This section reports on a search for the shear strain between [110] and [001] at which AlB3N4 (P-43m) attains a mean nearest-neighbour distance of 1.646 Å, with a tolerance of 0.001 Å. All runs use GFN1-xTB in tblite 0.8.0. The available settings are limited to 0, +1.12, +2.25 and +3.38 %, and calculations at intermediate values are not possible.

The initial run was made at 0 % and produced 1.657 Å.

The first run used the setting at one end of the range, and its value came out too high. That leaves only the settings on one side, so +1.12 % is tried next. It gives 1.651 Å.

On a straight-line estimate through the last two results, the target lies at about +2.1 %. The next run was therefore made at +2.25 %, the nearest possible setting, and gave 1.646 Å.

The tolerance is met, and the search is accordingly closed.